Locating the pressure at which ZnBeS2 (P-4m2) attains a prescribed band gap

We ask what pressure brings the band gap of ZnBeS2 (P-4m2) to 3.437 eV, allowing a deviation of 0.007 eV. The answer is sought through calculations with SCAN in VASP 6.6.1. The search is confined to the settings 0, 1.5, 3 and 6 GPa, since these are the only ones at which a run can be made.

A first calculation at 3 GPa yields 3.420 eV. As the result is too low and one run is not enough to tell the direction, we try 0 GPa next, which gives 3.504 eV.

With the target bracketed by the runs at 0 GPa and 3 GPa, the next setting is 1.5 GPa, lying between them. It yields 3.457 eV. Between 1.5 GPa and 3 GPa there is no further setting to try, and neither of them brings the result within the tolerance of the target. The closest approach is that of 3 GPa, which gives 3.420 eV. If the result varied linearly between the two, it would reach 3.437 eV at about 2.3 GPa.